For Ti4Mo4C5 (Cm), a density of 6.528 g/cm³ is targeted, with a tolerance of 0.010 g/cm³. The biaxial strain in the (010) plane is varied, and each setting is calculated with PBE in the unnamed code. Runs could be carried out at -1, 0, +1 and +2 % and at no other setting.

A first calculation is made at 0 %. It yields 6.704 g/cm³. The value obtained so far was too high. It is known that stretching a crystal usually lowers its density. The next run therefore used +1 %, on the side this points to. It gave 6.614 g/cm³.

Drawing a straight line through the last two points places the target near +2.0 %. At +2 %, the nearest setting, the result is 6.523 g/cm³. This value is within the tolerance. The search ends after three runs.

For reference, the following table gathers the runs in their original order.

```
strain (%)	density (g/cm³)
0	6.704
1	6.614
2	6.523
```